### Adjustment of biaxial strain in the (001) plane to a target maximum atomic spin moment in Co2RhRu (Cmmm)

This section determines, by calculation with RPBE in GPAW, the biaxial strain in the (001) plane that gives Co2RhRu (Cmmm) a maximum atomic spin moment of 1.02 μB to within 0.01 μB. The crystal structures had previously been relaxed with PBEsol. At settings other than -0.8, 0, +0.8 and +1.6 %, no runs could be done.

A first run is made at +1.6 %. It gives 1.05 μB. The value from the first run is too high, and that run used the extreme setting. Accordingly, the search continues on the one remaining side with 0 %, which gives 0.96 μB. A straight line through the last two runs reaches the target at about +1.07 %. The nearest available setting is +0.8 %, which gives 1.00 μB. The target of 1.02 μB falls between the results for +0.8 % and +1.6 %, two adjacent settings, and outside the tolerance of both. The result for +0.8 %, 1.00 μB, is the closer. Connecting the two results by a straight line gives about +1.12 % as the point where the target is reached.